This search varies the pressure for CO2 (Pa-3) until its minimum direct gap comes within 0.010 eV of 6.877 eV. Each run uses PBEsol in Quantum ESPRESSO 7.5. The geometries are those relaxed beforehand with HSE06+D3. Runs are possible only at 0, 1, 2 and 4 GPa.

At 0 GPa, the first result is 6.812 eV.

The first run uses the setting at one end of the range and gives a value that is too low. Only settings on one side remain, so 2 GPa comes next. It gives 6.952 eV.

The linear estimate from the last two runs is about 0.9 GPa. We run at 1 GPa, the closest available setting, and get 6.879 eV.

That is within the tolerance. The search ends after three runs.